Screening crystals that contain silver for a target density

Which of 16 crystals that contain silver reaches a density of 12.4 g/cm³, within 0.3 g/cm³? To answer this, the density is computed with rev-vdW-DF2 in CP2K for one candidate at a time.

Each candidate's mean atomic mass is already known and serves as a guide. The values are listed below.

| candidate | structure | mean atomic mass (u) |
|---|---|---|
| Ag3Au | Cu3Au type | 130 |
| Li2AgSn | F-43m | 60 |
| SrAg2Ge2 | I4/mmm | 90 |
| Al2Cu5Ag | R-3m | 60 |
| Zn2AlAgTe4 | I-42m | 97 |
| In2AgAu3 | C2/m | 155 |
| TaAg | P4/nmm | 144 |
| LuAgSi | P-62m | 104 |
| AlCu2Ag | P-6m2 | 65 |
| ScAg | CsCl type | 76 |
| Mg2ZnAg | Heusler | 55 |
| AlCoAg2 | P4/mmm | 75 |
| AlCd2Ag | F-43m | 90 |
| AgPt | P4/mmm | 151 |
| Hf4ZnAl6Ag | C2/m | 87 |
| ZnAg3 | Cu3Au type | 97 |

The choice is guided by earlier results for crystals that contain silver, where the density is mostly higher when the mean atomic mass is higher.

The first candidate is ZnAg3, whose density comes out as 9.6 g/cm³.

The result falls short of the target, so the search moves to Ag3Au, whose mean atomic mass of 130 u is higher. It gives 12.4 g/cm³.

With this value the crystal meets the requirement, and no further candidates need to be calculated.